**Tuning the density of PdPt3Bi8 (R-3) through the share of Bi replaced by Sb**

To find the share of Bi replaced by Sb at which PdPt3Bi8 (R-3) attains a density of 9.93 g/cm³, within 0.06 g/cm³, we performed a series of MACE-MPA-0 calculations with MACE 0.3.16. Since runs are possible only at 0, 12.5, 62.5, 87.5 and 100 %, the answer is restricted to these values.

We began at 100 %, where the calculation yields 9.81 g/cm³. With the first run at the edge of the range giving too low a value, the search could continue in one direction only, and the run at 87.5 % then gave 10.13 g/cm³. The search ended without a suitable setting. The results for the neighbouring settings 87.5 % and 100 % bracket the target of 9.93 g/cm³, but neither lies within the tolerance. The closer of the two is 100 %, at 9.81 g/cm³, and linear interpolation between them places the target at about 95 %.